# Finding the share of Pb replaced by Sn that gives Na2In3Pb3 (Pmmm) a target lattice parameter a

For Na2In3Pb3 (Pmmm), we look for the share of Pb replaced by Sn giving a lattice parameter a of 4.854 Å, accepting results within 0.006 Å. The calculations use PET-OMat-S in UPET 0.3.1. The permitted settings are fixed at 0, 33.3, 66.7 and 100 %, and no other values can be requested.

At 33.3 %, the initial run yields 4.829 Å. Too low. A single run cannot indicate the direction of change, so we try 100 % next, which gives 4.733 Å.

That step was in the wrong direction. A run at 0 % instead returns 4.855 Å. With this value inside the tolerance, the workflow finishes. An interpolation between the runs puts the exact target of 4.854 Å at roughly 1.3 %.